### The band gap of crystals of space group Cc: picking a crystal that meets a target

Here is a search problem. Which of these 9 crystals of space group Cc has a band gap of 1.99 eV to within 0.04 eV? We answer it with GPAW at the PBE level, one candidate after another. The atomic positions and cell shapes were taken from a relaxation with PBEsol. The candidates and their known mean atomic mass are as follows.

| candidate | mean atomic mass (u) |
|---|---|
| Li2CS2O | 17.7 |
| ScAgSeS | 66.0 |
| TaNbSb2 | 129.3 |
| Na4GeO3 | 26.6 |
| AlGa2As3 | 65.2 |
| In2S3 | 65.2 |
| AlGa2P3 | 43.2 |
| AlGa2N3 | 34.7 |
| HfSi2N4 | 41.5 |

Among crystals of space group Cc, a higher mean atomic mass has mostly gone with a smaller band gap in earlier results, which tells us where to look. As a first try we take AlGa2As3. The calculated band gap is 1.02 eV. Being below the target, the result points to a lower mean atomic mass. For Na4GeO3 (mean atomic mass 26.6 u), the calculation gave 1.97 eV. The result is close enough, so the search can stop here with this crystal.